The target for TiPtSi (Pnma) is a work function of 4.658 eV, within 0.008 eV. The setting to find is the thickness of a film with (010) faces, and PBE calculations in the unnamed plane-wave code are used for it. Keep in mind that runs are restricted to 3.8, 5.7, 7.6 and 9.5 Å.

We start at 3.8 Å and get 4.428 eV. We started at the end of the range, and the result came out too low. That leaves settings on one side only. Next is 5.7 Å, which gives 4.575 eV. That was the right way, though not far enough. A run further on, at 7.6 Å, gives 4.634 eV. The direction is right but the step was too short. Going further, to 9.5 Å, gives 4.653 eV. Close enough to the target of 4.658 eV. The search ends after four runs.